**Search for a specified band gap in crystals of space group C222**

Using HSE06 in the unnamed code, we calculate the band gap of 11 crystals of space group C222 one by one until a value of 5.99 eV, within 0.20 eV, is found. All structures used here were relaxed beforehand with PBEsol.

For each candidate, the mean atomic mass is available in advance, as listed below.

| candidate | mean atomic mass (u) |
|---|---|
| SnC2O6 | 27 |
| Zr2HfTiO8 | 45 |
| Hf2TiGeO8 | 50 |
| TiPb2O6 | 62 |
| W2MoSi6 | 70 |
| HfTiTa2O8 | 60 |
| TiSi2O6 | 22 |
| ZrHfGe2O8 | 45 |
| Al2Ga4As5P | 62 |
| ZrHf2TiO8 | 52 |
| Zr2TiO6 | 36 |

Among crystals of space group C222, a higher mean atomic mass mostly goes with a smaller band gap, according to earlier results. The search uses this trend.

1. ZrHfGe2O8 is calculated first and gives a band gap of 4.75 eV.
2. Being below the target, the result calls for a lower mean atomic mass. The next candidate, Zr2TiO6 at 36 u, gives 5.88 eV.

This matches the target of 5.99 eV, so the search ends with this crystal.